Suppose we need a volume per atom of 14.551 Å³, within 0.400 Å³, and have 13 crystals of the CsCl type to choose from. Using PBE+rVV10L in VASP, we calculate the volume per atom of one candidate after another. The mean atomic mass of every candidate is already known:

| candidate | mean atomic mass (u) |
|---|---|
| WMo | 140 |
| FeCo | 57 |
| ScAg | 76 |
| ZnNi | 62 |
| NbAg | 100 |
| AlPt | 111 |
| TiRu | 74 |
| GaNi | 64 |
| NbRu | 97 |
| ScCd | 79 |
| RuSi | 65 |
| AlNi | 43 |
| LaZn | 102 |

For crystals of the CsCl type, earlier results suggest that the volume per atom is mostly larger when the mean atomic mass is higher. We let this guide the search. Candidate one is ScAg, and its volume per atom is 20.011 Å³. Since the value is too high, the next candidate has a lower mean atomic mass: AlNi with 43 u, giving 12.014 Å³. A linear estimate from the last two results points to a mean atomic mass near 53 u. The closest remaining candidate is FeCo, at 57 u, which gives 11.353 Å³. FeCo does not follow the rule of thumb, since its result is further from the target. So mean atomic mass is only a rough guide, and the search continues. Since the value is too low, the next candidate has a higher mean atomic mass: TiRu with 74 u, giving 14.477 Å³. This crystal meets the target within the tolerance, and the search ends after four runs.